An effective hole mass of 0.80 mₑ, within 0.06 mₑ, is the target. The 10 candidates are crystals of space group C2/m, and each is calculated individually with PBEsol in GPAW 26.7.0. Earlier calculations provide the band gap of the candidates. The following table summarises them.

```
candidate   band gap (eV)
Li2LuBiS4           1.881
K2NaN9              4.313
SrCa3O4             3.459
Si6GeSnO16          3.419
NaIn2AgS4           0.845
Ca2TaBiO6           2.206
BiS2                0.890
Si2GePbO8           1.332
KY2AgO4             2.022
TaInN2O             0.612
```

Earlier results for crystals of space group C2/m point to a relation between band gap and effective hole mass. A larger band gap mostly comes with a larger effective hole mass. The search is guided by this relation.

The first calculation is for K2NaN9. It yields an effective hole mass of 2.32 mₑ. The result is above the target. The next candidate, BiS2, has a smaller band gap of 0.890 eV and gives 0.29 mₑ. Line through the last two results: band gap ≈ 1.750 eV. Nearest candidate left is Li2LuBiS4 at 1.881 eV. It gives 0.81 mₑ. This value is within the tolerance. The search thus ends after three runs with this crystal.